Matching a target substitution energy within gallium-doped crystals that contain carbon

Among 9 gallium-doped crystals that contain carbon, we look for a substitution energy of 0.9 eV within 0.1 eV, running r2SCAN calculations in the unnamed code for one candidate at a time.

The following table collects the change in volume per atom of the candidates from earlier calculations.

```
candidate,crystal structure,defect,change in volume (%)
Si8GeC7,Pm,"Ga-doped, cell of 32 atoms",0.91
CaZnC2O6,R-3,"Ga-doped, cell of 40 atoms",1.94
Zr2InC,P6_3/mmc,"Ga-doped, cell of 32 atoms",-0.87
GeSn6C5,P3m1,"Ga-doped, cell of 36 atoms",-1.64
HfSiC2,P3m1,"Ga-doped, cell of 32 atoms",1.10
Zr2TaSiC4,P3m1,"Ga-doped, cell of 32 atoms",1.02
TiV3Al2C2,P3m1,"Ga-doped, cell of 32 atoms",-0.07
Si4GeC3,P-43m,"Ga-doped, cell of 64 atoms",0.33
Y2C3N6,C2/m,"Ga-doped, cell of 33 atoms",2.15
```

Earlier results for gallium-doped crystals that contain carbon show that those with a larger change in volume per atom mostly have a higher substitution energy, and this guides the choice. The search begins with Ga-doped HfSiC2. Its substitution energy is 1.9 eV. The result is too high, so we move to a crystal with a smaller change in volume per atom: Ga-doped Si4GeC3, with 0.33 %. It gives 0.9 eV. This crystal meets the criterion, and the search closes.